Calculations with PBE, performed in VASP 6.6.1, are used to find the pressure that brings the lattice parameter a of Lu2Ge2O5 (P-3m1) to 3.370 Å within 0.002 Å. Runs can be carried out at 0, 1.5, 3, 4.5 and 6 GPa and at no other settings.

A first run at 3 GPa gives 3.380 Å. The last value was found to be too high. This points to the side of 4.5 GPa, because pressure usually shortens the lattice parameters, and a value of 3.370 Å was obtained with that setting. This result meets the target within the tolerance. The search was accordingly concluded, two runs having been made in all.